# Adjusting strain along [100] under uniaxial stress to reach a specified Fermi velocity in Al2CoCu (P4/mmm)

Which strain along [100] under uniaxial stress gives Al2CoCu (P4/mmm) a Fermi velocity of 5.75 ×10⁵ m/s, to within 0.02 ×10⁵ m/s? This is determined by calculations with PBE in VASP. The choice of setting is restricted to -1.5, -0.75, 0, +0.75 and +1.5 %.

At 0 %, the result is 5.98 ×10⁵ m/s.

This is above the target. One run does not show which way to go, so a second run is made at -0.75 %. It gives 5.88 ×10⁵ m/s.

A linear estimate from the last two runs puts the target near -1.72 %. The next run is at -1.5 %, the closest setting available, and gives 5.74 ×10⁵ m/s.

That meets the target of 5.75 ×10⁵ m/s. Search complete.

All runs from the text above, in order of execution, are collected in the table below.

| strain (%) | mean Fermi velocity (×10⁵ m/s) |
|---|---|
| 0 | 5.98 |
| -0.75 | 5.88 |
| -1.5 | 5.74 |